**Which strain along [100] under uniaxial stress gives BaSrZr2O6 (Pmm2) the wanted band gap**

This search finds the strain along [100] under uniaxial stress that gives BaSrZr2O6 (Pmm2) a band gap of 3.31 eV, within 0.01 eV. Each run is a PBEsol calculation in Quantum ESPRESSO. No setting other than -3, -2, -1 and 0 % can be run.

The search starts at 0 %, which gives 3.24 eV.

Starting from an end of the range gave a value that was too low. All remaining settings lie on one side, and -1 % is next. The result is 3.27 eV.

Drawing a straight line through the last two points puts the target near -2.3 %. At -2 %, the nearest available setting, the value is 3.31 eV.

The value falls within the tolerance, and no further runs are needed.